The task is to find the biaxial strain in the (001) plane at which Ga2O3 (C2/m) has a density of 5.69 g/cm³, within 0.01 g/cm³. The runs use PBEsol in VASP. The setting must be one of -1.2, 0, +1.2 and +2.4 %, as no other runs are possible.

A first calculation at 0 % yields 5.88 g/cm³. Next step: +2.4 %, chosen because the value is too high and stretching a crystal usually lowers its density. This run gives 5.69 g/cm³. That result is close enough to the target of 5.69 g/cm³, and the search stops after two runs.